We wanted to find the pressure at which the mean nearest-neighbour distance of YSc4Al2N7 (R3m) came to 2.1696 Å, within 0.0030 Å, and answered this with PBE calculations in VASP 6.6.1. Runs could be carried out only at 0, 4, 8, 12 and 16 GPa, so the search was restricted to these settings.

Starting at 0 GPa, we found 2.2108 Å. The result so far was too high. Since pressure usually brings the atoms closer together, the next run used 4 GPa, which gave 2.1963 Å. Drawing a straight line through the last two results, we estimated the target at about 11.4 GPa. We ran at 12 GPa, the nearest available setting, and obtained 2.1705 Å. The value was within the tolerance of the target, which ended the search.

All runs from this exercise are collected in the following table in the order in which they were made.

| pressure (GPa) | mean nearest-neighbour distance (Å) |
|---|---|
| 0 | 2.2108 |
| 4 | 2.1963 |
| 12 | 2.1705 |